Goal: find which of 10 crystals of space group P3m1 that contain selenium comes to a basal-plane lattice thermal conductivity at 300 K of 2.87 W/(m K), within 0.60 W/(m K). I ran PET-MAD-S 1.6 in UPET, one candidate after another. For each candidate the mean atomic mass is already known and given here.

```json
[
  {"candidate": "Cd4Te2SeS", "mean atomic mass (u)": 101.98},
  {"candidate": "Zn6SeS5", "mean atomic mass (u)": 52.63},
  {"candidate": "Cd6SeS5", "mean atomic mass (u)": 76.14},
  {"candidate": "MgZnSe2", "mean atomic mass (u)": 61.91},
  {"candidate": "Zn3CdTe2Se2", "mean atomic mass (u)": 90.21},
  {"candidate": "MgZn3Te2Se2", "mean atomic mass (u)": 79.20},
  {"candidate": "MgCdSe2", "mean atomic mass (u)": 73.66},
  {"candidate": "Zn4Te2SeS", "mean atomic mass (u)": 78.47},
  {"candidate": "MgHgSe2", "mean atomic mass (u)": 95.71},
  {"candidate": "ZnBeTeSe", "mean atomic mass (u)": 70.24}
]
```

For crystals of space group P3m1 that contain selenium, earlier results point to a pattern: a higher mean atomic mass usually comes with a lower basal-plane lattice thermal conductivity at 300 K. That is what I went by here.

1. For Zn3CdTe2Se2, the first one I calculated, the basal-plane lattice thermal conductivity at 300 K is 5.86 W/(m K).
2. To bring the value down I chose MgHgSe2, with a higher mean atomic mass (95.71 u). It gives 2.46 W/(m K).

That is close enough to 2.87 W/(m K), so the search ends with this crystal.